# Finding the biaxial strain in the (100) plane at which PbBiClO2 (Cmcm) has a given density

Find the biaxial strain in the (100) plane for which the density of PbBiClO2 (Cmcm) equals 8.781 g/cm³, within 0.020 g/cm³. The calculations use PBEsol and run in VASP. Only the following settings can be computed: -3, -2, -1 and 0 %.

We start at 0 %. The result is 8.393 g/cm³.

We have a value that is too low. It is known that stretching a crystal usually lowers its density. This points to -2 % as the next setting. That run gives 8.653 g/cm³.

By a linear estimate, the target is reached at about -3.0 %. We take -3 %, the nearest setting. The run gives 8.785 g/cm³.

This meets the target of 8.781 g/cm³ within the tolerance. The search took three runs.